# Strain along [001] under uniaxial stress as a control on the uniaxial stress of LaPdRuSn2 (I-4m2)

For LaPdRuSn2 (I-4m2), we search for the strain along [001] under uniaxial stress that yields a uniaxial stress of 0.589 GPa within 0.100 GPa, running PBEsol calculations in SIESTA. Runs are available at -1.6, -0.8, +0.8 and +1.6 % and at no other settings.

The first run, at -1.6 %, gives -1.028 GPa. The value so far is too low. Since more stretching needs more tensile stress, the search moves to -0.8 %, which gives -0.483 GPa.

The two most recent runs define a straight line that meets the target at about +0.77 %. The run at +0.8 %, the nearest available setting, gives 0.556 GPa. With this result inside the tolerance, the search concludes.

The table below lists every run described above, in the order in which it was made.

| strain (%) | uniaxial stress (GPa) |
|---|---|
| -1.6 | -1.028 |
| -0.8 | -0.483 |
| 0.8 | 0.556 |